WAs2 (C2/m): volume per atom as a function of biaxial strain in the (001) plane

The question is at which biaxial strain in the (001) plane the volume per atom of WAs2 (C2/m) reaches 16.50 Å³, within 0.02 Å³. Calculations with PBEsol in the unnamed code answer it. Runs are available only at the following settings: -1, -0.5, 0, +0.5 and +1 %.

At 0 % the result is 16.68 Å³. The value so far is too high. It is known that stretching a crystal usually gives it more volume. The next setting is chosen on the side this points to. That setting is -0.5 %. It gives 16.57 Å³. Drawing a straight line through the last two results gives about -0.82 %. The closest setting available is -1 %. It yields 16.45 Å³. The results for -1 % and -0.5 % straddle 16.50 Å³. The two settings are neighbours, so no setting lies between them. Neither result is close enough. The closest setting is -1 %, with a value of 16.45 Å³. The target would be reached at about -0.79 % on a straight line.